Screening crystals of space group Amm2 by band gap

We calculate the band gap of 13 crystals of space group Amm2 one after another, with LDA in GPAW, until one lands within 0.1 eV of 2.3 eV. The geometries are those relaxed beforehand with PBEsol.

Already known for each candidate is the mean atomic mass, listed here:

\begin{tabular}{lr}
\hline
candidate & mean atomic mass (u) \\
\hline
CrW2As2C & 96.92 \\
TaPb2SbO6 & 81.31 \\
Mg2ZnCdSeS3 & 50.19 \\
SrTiO3 & 36.70 \\
TiTaCo12W2 & 81.48 \\
Nb2Co5Ir & 84.09 \\
ZrHf3O8 & 62.89 \\
Al3InAs4 & 61.93 \\
Ag5AuSn2 & 121.72 \\
Ti3Co2PtSi2Ge & 65.04 \\
Ga3AlN4 & 36.52 \\
Ga3Au & 101.53 \\
Al3BAs4 & 48.93 \\
\hline
\end{tabular}

Among crystals of space group Amm2, earlier results show that a higher mean atomic mass mostly goes with a smaller band gap. This guides the choice.

The candidate Al3InAs4 goes first and gives 1.0 eV.

The result stays under the target. The next candidate, Ga3AlN4, has a lower mean atomic mass (36.52 u) and gives 2.4 eV.

This crystal is the one the search looks for, and the search ends after two runs.